Sought is a crystal among 12 crystals that contain cadmium whose density is 5.300 g/cm³ (within 0.100 g/cm³). Candidates are calculated one after the other with SCAN, using VASP.

Already available for all candidates is the mean atomic mass, as listed below.

```
candidate          mean atomic mass (u)
Mg2CdAu (Heusler)                 89.50
CdSe (NiAs type)                  95.69
CdF2 (fluorite)                   50.14
CdHgTeSe (Pmm2)                  129.89
Mg2CdAg (Heusler)                 67.22
MgCd2Te3 (P3m1)                  105.32
MgZnCd2O4 (Amm2)                  47.31
BaCd (CsCl type)                 124.87
PrMg2Cd (Heusler)                 75.48
Mg7CdSi4 (P-43m)                  32.91
Mg2CdCu (Heusler)                 56.14
Li2CdSi (P-6m2)                   38.59
```

Previous calculations on crystals that contain cadmium mostly show a higher density for those with a higher mean atomic mass. The search was guided accordingly.

The search is started with Mg2CdAu. Its density is found to be 8.235 g/cm³.

The result is above the target. Mg7CdSi4, whose mean atomic mass is lower (32.91 u), is calculated next, and 2.604 g/cm³ is obtained.

Fitting a straight line to the last two results gives a mean atomic mass of about 60.00 u. So Mg2CdCu is next, at 56.14 u. Its result is 5.352 g/cm³.

This crystal matches the target of 5.300 g/cm³ within the tolerance and is taken as the result of the search.